At what strain along [100] under uniaxial stress does Al2Cu (I4/mmm) have a uniaxial stress of -2.650 GPa, within 0.200 GPa? This is determined by calculation, using PET-MAD-S 1.6 in UPET. The settings that can be calculated are -2, -1, +1 and +2 %. Values in between cannot be run.

At +2 % the result is 2.142 GPa. The result stands too high, and more stretching needs more tensile stress. On that basis +1 % is chosen next and gives 1.127 GPa. A straight line through the last two runs suggests -2.7 %. The nearest setting that can be used is -2 %, giving -2.772 GPa. That lies within tolerance, and no further runs are needed.